Goal of this workflow: a transverse strain of 1.114 % (within 0.100 %) for Au2WS4 (P-42m), reached by adjusting the strain along [110] under uniaxial stress. Each run is a PBE+D3(BJ) calculation in GPAW 26.7.0. You can choose from -3, -1.5, +1.5 and +3 %. Other settings cannot be run.

To begin, we calculate at -1.5 %. The result is 0.562 %. So far the value is too low, and a crystal that is stretched in one direction usually shrinks across it. That points to -3 % as the next setting, and it gives 1.123 %. This is within the tolerance of the target, so the search stops here.